# Search over biaxial strain in the (001) plane for a target in-plane stress in Ba3Al2Si2 (Immm)

The search described below seeks the biaxial strain in the (001) plane at which Ba3Al2Si2 (Immm) has an in-plane stress of 0.762 GPa, within 0.080 GPa, with every run done with PBEsol in GPAW. Runs are available at -1, -0.5, +0.5 and +1 % and at no other settings, which means the setting in question can only be one of these.

The first run, at -0.5 %, gives -0.385 GPa. It is known that more stretching needs more tensile stress. With the current value too low, this pointed the search toward +0.5 %, and the run there gave 0.375 GPa. Drawing a straight line through the two most recent points puts the target at roughly +1.01 %, and the run at +1 %, the nearest available setting, yields 0.741 GPa. Since the value is within the tolerance, the search ends at this run, having used three runs in total.